Calculations with PBEsol, performed in VASP 6.6.1, were used to establish at which biaxial strain in the (001) plane the strain normal to the plane of Zn3Hg2Te5 (I-4m2) came to -3.760 % within a tolerance of 0.400 %. The calculations were restricted to -3, -1.5, +1.5 and +3 %, and no other settings were available.

The first run, at +1.5 %, gave -1.879 %.

The current value was too high, and because a crystal that is stretched in a plane usually gets thinner across it, the search turned to the side this implied. At +3 % the result was -3.815 %.

This met the target of -3.760 % within the tolerance, and no further runs were made.

Interpolating between the runs, the setting for precisely -3.760 % was estimated at about +2.96 %.